**Finding the biaxial strain in the (010) plane that gives CoPtSi2 (P2_1) the density we want**

Suppose we want the density of CoPtSi2 (P2_1) to be 10.132 g/cm³, give or take 0.008 g/cm³. What biaxial strain in the (010) plane is needed? Calculations with PBEsol, using GPAW, will tell us. We are limited to a fixed set of settings here, namely 0, +0.75, +1.5 and +2.25 %, so no other values can be chosen.

Starting at 0 %, we obtain 10.296 g/cm³. With the value currently too high, we can use the fact that stretching a crystal usually lowers its density. This points us to +1.5 %, which gives 10.188 g/cm³.

Fitting a straight line to the last two runs puts the target at about +2.28 %. Running at the nearest available setting, +2.25 %, we obtain 10.137 g/cm³. This is within the tolerance, so the search ends here.

The runs discussed above are collected in the table below, in the order in which they were carried out.

```json
[
  {"strain (%)": 0, "density (g/cm³)": 10.296},
  {"strain (%)": 1.5, "density (g/cm³)": 10.188},
  {"strain (%)": 2.25, "density (g/cm³)": 10.137}
]
```